At which strain along [1-100] under uniaxial stress does the volume per atom of Li2MnN2 (P-3m1) equal 8.277 Å³, within 0.006 Å³? Calculations with r2SCAN in the unnamed plane-wave code settle it. Settings are fixed in advance. They are -1.5, -0.75, 0, +0.75 and +1.5 %, and runs are possible at these only.

First run: at 0 %, the value is 8.266 Å³.

So far the result is too low. Since stretching a crystal usually gives it more volume, the search moves to +0.75 %. That run gives 8.294 Å³. The search ends without a match. The results for 0 % and +0.75 % bracket 8.277 Å³. No setting lies between them. Neither is close enough. The best is 0 %, which gives 8.266 Å³. A line through both results crosses the target near +0.29 %.